# Searching arsenic-doped crystals that contain selenium for one with the wanted substitution energy

I went looking among 11 arsenic-doped crystals that contain selenium for one with a substitution energy of 1.40 eV (tolerance 0.06 eV), running UPET with PET-OMat-S+D3(BJ) on one candidate after another.

I already had the change in volume per atom of every candidate from previous calculations, listed below.

| candidate | crystal structure | defect | change in volume (%) |
|---|---|---|---|
| Mg2Zn2HgSe5 | I-4m2 | As-doped, cell of 50 atoms | 0.2 |
| WMo3Se3S5 | Pm | As-doped, cell of 24 atoms | −0.8 |
| Mo2Se3S | Pmn2_1 | As-doped, cell of 24 atoms | −0.7 |
| Ga3InSe3S | P3m1 | As-doped, cell of 32 atoms | −0.3 |
| InSe | P6_3/mmc | As-doped, cell of 32 atoms | −0.1 |
| GaCuSe2 | I-42d | As-doped, cell of 32 atoms | 1.3 |
| SrSe | rock salt | As-doped, cell of 32 atoms | 0.8 |
| HfSnSeS3 | P3m1 | As-doped, cell of 24 atoms | −0.3 |
| Hf2SeS3 | P3m1 | As-doped, cell of 24 atoms | 0.2 |
| W4SeS7 | P3m1 | As-doped, cell of 36 atoms | 0.1 |
| GaSe | R3m | As-doped, cell of 28 atoms | −0.6 |

From what we already know about arsenic-doped crystals that contain selenium, a higher substitution energy usually comes with a larger change in volume per atom. That guided the next pick.

I began with As-doped WMo3Se3S5 and found a substitution energy of 1.10 eV.

Too low. Next I took As-doped GaSe, whose change in volume per atom is larger (−0.6 %), and got 1.25 eV.

As the last result was too low, the search moved to a larger change in volume per atom and took As-doped Ga3InSe3S (−0.3 %), giving 1.39 eV.

So this is the crystal I was looking for, and I stopped after three runs.